### Screening crystals of three elements by minimum optical phonon frequency

Our target is a minimum optical phonon frequency of 104.6 cm⁻¹, with a tolerance of 3.0 cm⁻¹, somewhere among 8 crystals of three elements. We calculate the candidates one by one with PET-OMat-S in UPET.

The following table gives the bulk modulus for each candidate, as obtained in earlier calculations.

```json
[
  {"candidate": "Ni3Sn2Bi2 (Cm)", "bulk modulus (GPa)": 84.89},
  {"candidate": "TaW2Mo (P4/mmm)", "bulk modulus (GPa)": 257.48},
  {"candidate": "Lu3AsSe3 (R3m)", "bulk modulus (GPa)": 50.26},
  {"candidate": "FeNi2Pt (R3m)", "bulk modulus (GPa)": 194.77},
  {"candidate": "CdPbSe2 (P6_3mc)", "bulk modulus (GPa)": 30.15},
  {"candidate": "Zr2ZnPd (P4/mmm)", "bulk modulus (GPa)": 114.56},
  {"candidate": "NiAg2Sn (Pm)", "bulk modulus (GPa)": 82.90},
  {"candidate": "CoNi4Cu5 (P-6m2)", "bulk modulus (GPa)": 176.19}
]
```

For crystals of three elements, earlier results suggest that the minimum optical phonon frequency is mostly higher when the bulk modulus is higher. The choice of candidates follows this trend. First up is NiAg2Sn, with a result of 43.4 cm⁻¹. That is too low, so the next candidate has a higher bulk modulus: FeNi2Pt, with 194.77 GPa. It gives 71.1 cm⁻¹. Since the value is too low, we pick TaW2Mo, whose bulk modulus is higher at 257.48 GPa. The calculation gives 141.6 cm⁻¹. At this point the search has run out of useful candidates. Based on what we have computed and on the rule we followed, the wanted crystal should have its bulk modulus somewhere between 194.77 GPa and 257.48 GPa. None of the remaining candidates does. The closest we came was FeNi2Pt, with 71.1 cm⁻¹.